We want to find the biaxial strain in the (001) plane at which CoPt2 (I4/mmm) has a Fermi velocity of 4.56 ×10⁵ m/s, give or take 0.03 ×10⁵ m/s. To get there we run PBEsol calculations in VASP 6.6.1. The list of possible settings is short: -1, 0, +1 and +2 %. Nothing outside that list can be run.

First we try 0 %. The result is 4.43 ×10⁵ m/s. That is too low, and from one run we can't tell which way to go. So we try +2 % as well, which gives 4.06 ×10⁵ m/s. From the last two runs, a linear estimate says about -0.7 %. We go to -1 %, as close as we can get, and the result is 4.57 ×10⁵ m/s. That falls within the tolerance, so we are done.